The question was at which biaxial strain in the (0001) plane the minimum direct gap of Se (P3_121) reaches 0.92 eV, within 0.02 eV. I answered it with SCAN calculations in GPAW 26.7.0. All structures had been relaxed beforehand with PBE+D3(BJ). For the setting itself, the options are limited to 0, +1.5, +3 and +4.5 %.

At 0 %, the first result was 0.75 eV.
After the first result came back too low at an end of the range, the search could only go one way. +3 % was next in line and returned 1.07 eV.
Drawing a straight line through the last two results puts the target near +1.6 %, so I went to the closest setting, +1.5 %, and got 0.91 eV.
This lands close enough to the target of 0.92 eV, and the search ended after three runs.